Aim: find the pressure at which SrSc2PbO6 (P4/mmm) has a density of 6.113 g/cm³, within 0.020 g/cm³, using PBEsol in Quantum ESPRESSO. Runs are possible only at 0, 3, 6 and 9 GPa.

First run at 0 GPa: 5.867 g/cm³. The current result is too low. This points to 6 GPa, because pressure raises the density, and the run at 6 GPa gives 6.122 g/cm³. The result is within tolerance, which ends the search after two runs. Exactly 6.113 g/cm³ would lie at about 5.79 GPa, interpolated between runs.